Calculations with LDA in SIESTA are used to find which of 12 crystals of space group R3 has a band gap of 2.06 eV to within 0.20 eV, treating one candidate at a time. The crystal structures had been relaxed with PBEsol beforehand.

For all candidates, the mean atomic mass is available beforehand, as listed below.

```
candidate       mean atomic mass (u)
Sc3InO6                           35
Na2Li2TaNb3O12                    36
HfZn2GeO6                         48
Y2AlGaO6                          37
Al3GaO6                           25
AlGa3O6                           33
Ni3RuSi3Ge                        54
KLiTaNbS6                         51
Co3NiSi4                          43
GaCo4Ge3                          65
FeCo3Si4                          43
AlGaIn2O6                         42
```

The choice of the next candidate is guided by earlier results for crystals of space group R3, in which a higher mean atomic mass is mostly accompanied by a smaller band gap.

For Al3GaO6, the first candidate, the result is 4.78 eV. This is above the target, so a crystal with a higher mean atomic mass is taken next. The choice is AlGaIn2O6, whose mean atomic mass is 42 u, and it gives 2.10 eV. The crystal thus meets the target of 2.06 eV, and the search concludes.